This section searches for the pressure at which AlCuTe2 (P3m1) has a mean nearest-neighbour distance of 2.545 Å, within 0.004 Å. The runs use LDA in SIESTA. Results are available for 0, 2, 4 and 6 GPa, and nowhere in between.

The search opens with a run at 4 GPa, which gives 2.493 Å.

The value so far is too low. Since pressure usually brings the atoms closer together, the next run uses 0 GPa, which gives 2.543 Å. This is within the tolerance, so the search ends here.